Which of 10 crystals that contain cadmium has a band gap of 0.964 eV, within 0.060 eV? The band gap is calculated for one candidate at a time, with HSE06@PBE in GPAW. Before the calculations, all structures were relaxed with PBE. The mean atomic mass of each candidate is already known. It is listed below.

| candidate | structure | mean atomic mass (u) |
|---|---|---|
| Mg3Zn2CdTe6 | Pm | 90 |
| ZnCdPb6Se8 | P2/m | 128 |
| Cd4TeSe3 | Pmm2 | 102 |
| CdPb2SeS2 | P3m1 | 112 |
| Zn2CdHgSe4 | P3m1 | 95 |
| Mg3Cd3TeS5 | P31m | 58 |
| Zn4CdO5 | Cm | 45 |
| Ba3Mg2CdB3O9F3 | R3 | 38 |
| CaCdHg6S8 | P-42m | 101 |
| ZnCdTeSe | Pmm2 | 96 |

Earlier results for crystals that contain cadmium show that those with a higher mean atomic mass mostly have a smaller band gap. This trend guided the choice of candidates.

1. First, ZnCdTeSe is tried. It gives a band gap of 1.196 eV.
2. This exceeds the target. CaCdHg6S8 is chosen next, since its mean atomic mass of 101 u is higher. The result is 1.004 eV.

This crystal is the one sought. The search needed two runs in total.